Target band gap among films that contain strontium

A band gap of 1.95 eV, within 0.10 eV, is looked for among 14 films that contain strontium. Candidates are calculated singly with PBEsol in the unnamed plane-wave code. Values of mean nearest-neighbour distance, known for each candidate from previous calculations, are summarised in the following table.

| candidate | crystal structure | film | mean nearest-neighbour distance (Å) |
|---|---|---|---|
| Sr2TaGaO6(100) | I4/m | 8.3 Å | 2.0189 |
| Sr2MgB2O6(100) | C2/m | 11.8 Å | 1.6566 |
| Sr5Zn2Al3Ge5(11-20) | – | 11 Å, Zn at the surface | 2.6954 |
| Sr3SiO(100) | Pnma | 10.6 Å | 2.6101 |
| BaSrZn2S2O2(010) | Amm2 | 5.8 Å | 2.1796 |
| SrHfO3(100) | Pnma | 5.8 Å | 2.0697 |
| SrBiClO2(100) | Cmcm | 8.5 Å | 2.3818 |
| Sr2SnO4(110) | Cmce | 10.4 Å | 2.1359 |
| SrZnAu5(100) | I-4m2 | 3.6 Å | 2.7658 |
| Sr5TeSe4(100) | I4/m | 14.9 Å | 3.0374 |
| Sr2MgSb2(010) | Cmc2_1 | 8.8 Å | 2.9958 |
| SrPdP(11-20) | P6_3/mmc | 10.2 Å | 2.5865 |
| SrGeF6(110) | Fm-3m | 11.9 Å | 1.8740 |
| Ba2SrPt3Sb3(10-10) | R32 | 4.5 Å | 2.7638 |

The candidates were chosen with the help of a trend seen in earlier results for films that contain strontium: where the mean nearest-neighbour distance is larger, the band gap is mostly smaller. For SrHfO3(100), the first candidate, a band gap of 3.23 eV is calculated. Since the value is too high, a larger mean nearest-neighbour distance is looked for. SrBiClO2(100) (2.3818 Å) is chosen and gives 1.63 eV. The linear estimate from the last two results is a mean nearest-neighbour distance of about 2.3194 Å. The remaining candidate nearest to that is BaSrZn2S2O2(010), at 2.1796 Å, and it gave 1.99 eV. With this, the sought crystal is found, and no further candidates were calculated.